Finding the pressure that gives Sr2TaBiO6 (Pmm2) a chosen lattice parameter c

The target is a lattice parameter c of 5.289 Å for Sr2TaBiO6 (Pmm2), within 0.010 Å. The setting to vary is the pressure. Each run uses PBEsol in the unnamed code. The search is limited to the settings 0, 2, 4 and 6 GPa.

The first run is at 6 GPa. It gives 5.144 Å. The value so far is too low. We know that pressure usually shortens the lattice parameters. The next setting is therefore 2 GPa. It gives 5.290 Å. This is within the tolerance. The search ends. An interpolation between the runs puts exactly 5.289 Å at about 2.03 GPa.